Identifying a crystal with the target mean nearest-neighbour distance among crystals that contain germanium

We search 12 crystals that contain germanium for a mean nearest-neighbour distance of 1.885 Å, within 0.030 Å, with one r2SCAN+rVV10 calculation in the unnamed code per candidate.

Known values of mean atomic mass for the candidates are given below.

| candidate | structure | mean atomic mass (u) |
|---|---|---|
| ZrSiGe4Sn2 | Pm | 80.9 |
| MgGe5O6 | Pmm2 | 40.3 |
| Pd3PtSi3Ge | Pm | 83.9 |
| SiGeSn2O8 | Immm | 38.8 |
| Ni4SiGe | P-6m2 | 55.9 |
| Si2GeC | Pmm2 | 35.2 |
| ZnCu2GeSe4 | I-42m | 72.6 |
| GeSnSeS | Pm | 75.6 |
| Si3GeSn2C6 | P-62m | 38.9 |
| Hf2GeN2O3 | Cmc2_1 | 63.2 |
| Pt2SiGe | P2_1/m | 122.7 |
| GeSn6C5 | P3m1 | 70.4 |

Among crystals that contain germanium, a higher mean atomic mass has mostly gone with a larger mean nearest-neighbour distance in earlier results. The choice is guided by this. The search begins with GeSn6C5, with a mean nearest-neighbour distance of 2.217 Å. Being too high, the result calls for a lower mean atomic mass. SiGeSn2O8, with 38.8 u, gives 1.872 Å. The search therefore ends here, with this crystal as the one sought.